**Picking a crystal by its work function from among films that contain silicon**

My aim was a crystal with a work function of 4.550 eV, within 0.050 eV, chosen from 15 films that contain silicon. I calculated each candidate's work function in turn with PBE in VASP.

For each candidate, the mean nearest-neighbour distance is known from earlier calculations. Here are the values.

```
candidate        crystal structure                     film  mean nearest-neighbour distance (Å)
ZrSi(001)                     Cmcm                   17.0 Å                               2.5841
NbSiAs(100)                 P4/nmm                   10.5 Å                               2.5869
WMoSi3Ge(110)                 P4mm                    9.2 Å                               2.5468
AlRu2Si(110)                     –   8 Å, Si at the surface                               2.5248
FeCo2Si(110)               Heusler                    4.0 Å                               2.3756
RhSi(001)                    P2_13                    9.4 Å                               2.4488
Ti2Al3Si(010)                    –  12 Å, Si at the surface                               2.7353
Ni2SiGe(010)                Pmn2_1                   10.7 Å                               2.3317
YTiSi(100)                  P4/nmm                    6.1 Å                               2.7159
IrRuSi4(11-20)                R-3m                    4.0 Å                               2.3796
NiIrSi2(100)                Pmn2_1                    3.5 Å                               2.2451
WSiC2(11-20)                   R3m                    9.3 Å                               1.9053
Co2PtIrSi4(001)                  –   9 Å, Pt at the surface                               2.3687
Ti2PdPtSi2(100)             Pmn2_1                    3.8 Å                               2.5052
CoPdSi2(010)                P2_1/m                    9.9 Å                               2.2766
```

Earlier results offer a useful hint for films that contain silicon. Those with a larger mean nearest-neighbour distance mostly have a smaller work function, so I chose with that in mind.

I started with WMoSi3Ge(110), which gives 4.298 eV.

That is too low, so next comes a crystal with a smaller mean nearest-neighbour distance: IrRuSi4(11-20), with 2.3796 Å. It gives 4.720 eV.

The linear estimate from the last two results is a mean nearest-neighbour distance of about 2.4470 Å. RhSi(001), with 2.4488 Å, is nearest among those left and gives 4.534 eV.

This crystal fits the target of 4.550 eV, and I stopped there after three runs.